### Steering the minimum direct gap of Cs2PtBr6 (Fm-3m) with the thickness of a film with (110) faces

The goal is to find the thickness of a film with (110) faces at which the minimum direct gap of Cs2PtBr6 (Fm-3m) comes to 1.582 eV, give or take 0.009 eV. The tool for this is r2SCAN, run in VASP 6.6.1. Runs were possible at a fixed set of values, namely 3.8, 7.5, 11.3 and 15 Å.

At 15 Å, the first calculation yields 1.559 eV.

The first result, from an end of the range, was too low. All remaining settings lie on one side of it. The next choice is 11.3 Å. That run returns 1.581 eV. This result is close enough to the target of 1.582 eV. The search is over after two runs.